Among 11 crystals of space group R-3m, we look for one whose Fermi velocity comes to 7.06 ×10⁵ m/s, with a tolerance of 0.20 ×10⁵ m/s. We compute the Fermi velocity candidate by candidate, using SCAN in VASP. The crystal structures come from an earlier relaxation with PBE. For every candidate, the mean atomic mass is already known. The table shows these values.

| candidate | mean atomic mass (u) |
|---|---|
| TaMoC2 | 75 |
| ZrWC2 | 75 |
| WMo | 140 |
| MgFeO2 | 28 |
| ZrMoC2 | 53 |
| ZrTiN2 | 42 |
| Ga2TeS | 75 |
| MgPtO2 | 63 |
| In2TeC | 92 |
| Hg2TeS | 140 |
| NiCu | 61 |

The choice follows a trend from earlier results. In crystals of space group R-3m, the Fermi velocity is mostly higher when the mean atomic mass is higher.

The search opens with MgFeO2, which gives 2.00 ×10⁵ m/s.

This is below the target, so we pick a crystal with a higher mean atomic mass next: WMo, with a mean atomic mass of 140 u. It gives 6.95 ×10⁵ m/s.

The search stops here, after two runs, because this crystal meets the target closely enough.